**Screening crystals that contain mercury by longitudinal speed of sound**

Find one of 16 crystals that contain mercury whose longitudinal speed of sound is 2.86 km/s, within 0.05 km/s. You compute the candidates one after another using PBEsol in GPAW 26.7.0.

The table below lists the mean nearest-neighbour distance of each candidate, taken from earlier calculations.

| candidate | mean nearest-neighbour distance (Å) |
|---|---|
| HgCdSe2 (P-4m2) | 2.639 |
| HgSe (zinc blende) | 2.662 |
| LaHg (CsCl type) | 3.334 |
| Zn3HgSeS3 (P3m1) | 2.364 |
| HgPd (P4/mmm) | 2.837 |
| CdHgS2 (P3m1) | 2.531 |
| ZnCdHgS3 (P3m1) | 2.424 |
| HgTe (rock salt) | 3.003 |
| CsHgCl3 (cubic perovskite) | 2.857 |
| Mg2HgTe2S (P3m1) | 2.628 |
| ZnHgSeS (R3m) | 2.404 |
| GaAuHg2Te4 (I-4) | 2.702 |
| GaCuHg2Te4 (I-4) | 2.624 |
| Hg2TeSe (R3m) | 2.700 |
| ZnHgSeS (P3m1) | 2.455 |
| MgHg2Te2S (P3m1) | 2.640 |

Earlier results for crystals that contain mercury show that a larger mean nearest-neighbour distance mostly goes with a lower longitudinal speed of sound. We use this to choose the next candidate.

For GaCuHg2Te4, the first candidate, you obtain 3.22 km/s.

To bring the value down, you take HgPd, with a larger mean nearest-neighbour distance (2.837 Å), and obtain 3.63 km/s.

The result for HgPd moves away from the target, against the rule of thumb, so the mean nearest-neighbour distance is not all that counts. The search continues. Since the value exceeds the target, HgTe comes next, with a larger mean nearest-neighbour distance of 3.003 Å. It gives 2.94 km/s.

The value is too high. Next is LaHg, whose mean nearest-neighbour distance of 3.334 Å is larger, and the result is 2.84 km/s.

That matches the target of 2.86 km/s, and the search ends after four runs.